The question is at which pressure the mean nearest-neighbour distance of HfSn3O8 (P2) reaches 2.0253 Å, within 0.0020 Å. Calculations with PBEsol in VASP answer it. Each run must use one of the settings 0, 3, 6 and 12 GPa.

The first run, at 0 GPa, gives 2.0372 Å. It is known that pressure usually brings the atoms closer together. The value reached so far is too high. The next run therefore uses 6 GPa. Its result is 2.0163 Å.

A linear estimate from the last two runs puts the target near 3.4 GPa. The run is made at 3 GPa, the closest setting. The result is 2.0263 Å. The tolerance is met. The search is complete after three runs.